Finding the biaxial strain in the (001) plane that gives Y2Sc3N5 (C2/m) its desired density

The aim here is to find the biaxial strain in the (001) plane at which Y2Sc3N5 (C2/m) attains a density of 5.00 g/cm³, to within 0.01 g/cm³. The answer comes from calculations with MACE-MPA-0+D3(BJ), run in MACE 0.3.16. Within this study, a crystal can be computed at -1.5, -0.75, 0, +0.75 and +1.5 % only.

An initial run is made at 0 %, and it gives 5.04 g/cm³. It is well established that stretching a crystal usually lowers its density. As the current result was too high, the setting +1.5 % was the sensible next choice, and it returned 4.93 g/cm³. A linear estimate from the two most recent results points to roughly +0.55 %. The closest setting that can be used is +0.75 %, and it yields 4.98 g/cm³. The search ended without a match. The target of 5.00 g/cm³ falls between the results for the adjacent settings 0 % and +0.75 %, but both miss it by more than the tolerance allows. The nearest result came from +0.75 %, with 4.98 g/cm³. Interpolating linearly between the two suggests the target would be reached at about +0.50 %.

All runs mentioned in the preceding account appear in the table below, listed in the order in which they were performed.

| strain (%) | density (g/cm³) |
|---|---|
| 0 | 5.04 |
| 1.5 | 4.93 |
| 0.75 | 4.98 |